Using PBEsol+D3(BJ) in PySCF, we calculate the electron affinity of 8 sheets that contain selenium one by one until one reaches 3.99 eV within 0.05 eV. The crystal structures were relaxed beforehand with PBE+D3(BJ). The table lists the band gap of each candidate as obtained in earlier calculations.

| candidate | form | band gap (eV) |
|---|---|---|
| InSe | 3 layers | 0.7 |
| SnSeS | single layer | 0.9 |
| Bi2Se3 | single layer | 0.9 |
| In2SeS | 2 layers | 1.1 |
| GeSnSe2S2 | single layer | 0.2 |
| BiSb3Te4Se2 | single layer | 0.7 |
| Al2SeS | 2 layers | 1.6 |
| GaSe | turned 180°, Se over Se | 1.5 |

In earlier results for sheets that contain selenium, the electron affinity is mostly smaller where the band gap is larger. This is used to pick candidates.

1. InSe comes first and gives 4.78 eV.
2. This is too high, so next is a crystal with a larger band gap: GaSe, with 1.5 eV. It gives 4.00 eV.

That matches the target of 3.99 eV, so this crystal is the one sought. The search ends after two runs.